We look for the pressure at which MgGeO2 (C2/m) has a lattice parameter c of 9.8569 Å, within 0.0600 Å, and run rev-vdW-DF2 calculations in VASP to find it. We can run the calculations only at 0, 5, 10 and 20 GPa.

We begin with 0 GPa, which gives 10.6650 Å. So far the result is too high. We know that pressure usually shortens the lattice parameters, so the next run uses 10 GPa and gives 9.9886 Å.

The direction is right but the step falls short. A run at 20 GPa gives 9.6840 Å. No setting reaches 9.8569 Å within the tolerance. The target lies between the results for 10 GPa and 20 GPa, but neither comes close enough. The closest is 10 GPa, with 9.9886 Å. A straight line between the two results reaches 9.8569 Å at about 14.3 GPa.